Which of 12 crystals that contain chlorine has a maximum zone-centre phonon frequency without LO shift of 261.0 cm⁻¹, within 20.0 cm⁻¹? To find out, the maximum zone-centre phonon frequency without LO shift was calculated for one candidate after another with PET-OMat-S in UPET 0.3.1.

The table below lists the volume per atom of each candidate, taken from earlier calculations.

```
candidate    structure  volume per atom (Å³)
AgCl         rock salt                 21.99
Cs2MoBr3Cl3        R3m                 35.67
Li2FeCl4          Cmmm                 19.53
Mn2In2N3Cl3      P-6m2                 16.84
Li6NCl3           I4/m                 15.77
Al2PCl            R-3m                 19.76
K2In2IBr2Cl       P4mm                 35.87
Mg2PCl           P-6m2                 22.95
Cd4Bi6ICl           C2                 37.39
Y2Mn2N3Cl3       P-6m2                 18.06
MnTl2CoCl6       P-3m1                 26.56
LaTaP2Cl2         R-3m                 23.19
```

Earlier results for crystals that contain chlorine show that those with a larger volume per atom mostly have a lower maximum zone-centre phonon frequency without LO shift, and this was used to guide the choice of candidates. First, Mn2In2N3Cl3 was calculated, and the result is 509.5 cm⁻¹. Since the result is too high, I moved to MnTl2CoCl6, whose volume per atom is larger at 26.56 Å³, and this gives 260.0 cm⁻¹. This lies close enough to the target of 261.0 cm⁻¹, so the search ended with this crystal after two runs.